A crystal with a chosen linear thermal expansion coefficient at 300 K among crystals of space group Pm

I looked for a crystal with a linear thermal expansion coefficient at 300 K of 7.41 ×10⁻⁶/K, within 0.50 ×10⁻⁶/K, among 12 crystals of space group Pm, working through them one at a time with PBEsol in VASP 6.6.1. For each candidate, the bulk modulus is known from earlier calculations. Here they are:

| candidate | bulk modulus (GPa) |
|---|---|
| Fe2SeS3 | 161.7 |
| SrCa3Br2N2 | 57.3 |
| Ba3SrBr2N2 | 44.5 |
| Al3InAs4 | 67.7 |
| Al3GaSb4 | 53.5 |
| Fe2Se3S | 145.1 |
| GaAl3As4 | 71.7 |
| Al3InP4 | 81.3 |
| Al3InN4 | 182.2 |
| Sr3CaBr2N2 | 52.1 |
| GaAl3N4 | 199.2 |
| BaSr3Br2N2 | 48.0 |

The choice was guided by earlier results for crystals of space group Pm, where those with a higher bulk modulus mostly have a smaller linear thermal expansion coefficient at 300 K.

To begin with I took GaAl3N4, which gave 3.28 ×10⁻⁶/K. Since the result was below the target, I moved to Fe2SeS3, with a lower bulk modulus of 161.7 GPa, and got 7.66 ×10⁻⁶/K. This is therefore the crystal the search was meant to find, reached after two runs.